The target is a mean nearest-neighbour distance of 2.1012 Å for BaLiLaTeO6 (F-43m), with a tolerance of 0.0030 Å. We vary the pressure and calculate each setting with r2SCAN in the unnamed plane-wave code. Keep in mind that calculations can be run only at 0, 4, 8 and 16 GPa, so the answer has to be one of these settings.

The search begins at 0 GPa, with a result of 2.1169 Å.

The result so far is too high, and pressure usually brings the atoms closer together. On that basis the search continues with 8 GPa, which returns 2.0890 Å.

Drawing a straight line through the last two results, we expect the target at about 4.5 GPa. The nearest setting we can use is 4 GPa, and it gives 2.1021 Å.

That is close enough to the target of 2.1012 Å, and the search stops after three runs.